### Finding the thickness of a film with (11-20) faces that gives Cd3HgTe3Se (R3m) its wanted band gap

Which thickness of a film with (11-20) faces gives Cd3HgTe3Se (R3m) a band gap of 1.7 eV, within 0.1 eV, is the question here, and calculations with PBEsol in Quantum ESPRESSO settle it. Runs are available at 4.5, 6.8, 9.1 and 11.3 Å and at no other settings.

Starting at 6.8 Å, we find 1.2 eV. We need a second point to find the direction, as the result is too low. At 11.3 Å, the calculation yields 1.0 eV. Since the last step points in the wrong direction, the search switches to 4.5 Å on the other side. It gives 1.7 eV. With this result inside the tolerance, the search concludes.